Which of 12 films that contain antimony has a minimum direct gap of 0.491 eV, within 0.050 eV? We calculate the minimum direct gap one candidate at a time with PBE in SIESTA. Known values of the mean nearest-neighbour distance, taken from earlier calculations, are given for all candidates in the table.

| candidate | crystal structure | film | mean nearest-neighbour distance (Å) |
|---|---|---|---|
| Ga3Sb2As(110) | – | 13 Å, As at the surface | 2.6189 |
| Ga2SbP(11-20) | P3m1 | 6.2 Å | 2.4618 |
| AlGaSbAs(11-20) | P3m1 | 4.2 Å | 2.5073 |
| AlGa2Sb2As(100) | Imm2 | 8.6 Å | 2.5966 |
| Li3Sb(0001) | P6_3/mmc | 4.2 Å | 2.6477 |
| InSb(110) | zinc blende | 18.8 Å | 2.8760 |
| Ga4SbAsP2(11-20) | – | 8 Å, As at the surface | 2.4386 |
| Ga2BiSb(110) | I-42d | 8.9 Å | 2.7293 |
| In3SbP2(11-20) | P3m1 | 8.7 Å | 2.6292 |
| In5Sb2As3(110) | – | 11 Å, Sb at the surface | 2.6785 |
| AlGaSbP(11-20) | P3m1 | 4.1 Å | 2.4175 |
| GaSb(110) | zinc blende | 13.2 Å | 2.6969 |

Among films that contain antimony, a larger mean nearest-neighbour distance has mostly gone with a smaller minimum direct gap in earlier results, and the search uses this as a guide. We start with AlGaSbAs(11-20), which gives 1.707 eV. Above target, so we choose a larger mean nearest-neighbour distance. InSb(110) (2.8760 Å) gives 0.289 eV. The value lies below the target. Next is Ga2BiSb(110), whose mean nearest-neighbour distance of 2.7293 Å is smaller, and it gives 0.467 eV. With this result, the crystal that was looked for is found after three runs.